Which pressure puts the mean nearest-neighbour distance of SnPb (I-4m2) at 3.1549 Å, allowing 0.0040 Å either way? Runs with PET-OMat-S in UPET provide the answer. Runs were possible at a fixed set of values, namely 0, 1, 2 and 4 GPa.

At 0 GPa, the first calculation yields 3.1828 Å. The value stands too high at this point. Because pressure usually brings the atoms closer together, the right move is clear. The search goes to 1 GPa. There it finds 3.1658 Å. By a linear estimate, the target lies near 1.6 GPa. The next run uses the closest setting, 2 GPa. It returns 3.1482 Å. Here the search comes up empty. The target of 3.1549 Å falls between the results of the neighbouring settings 1 GPa and 2 GPa. Neither one is close enough. 2 GPa comes nearest, with 3.1482 Å. Interpolating in a straight line suggests the target would be reached at about 1.6 GPa.

The table that follows sums up the runs, from first to last.

```
pressure (GPa),mean nearest-neighbour distance (Å)
0,3.1828
1,3.1658
2,3.1482
```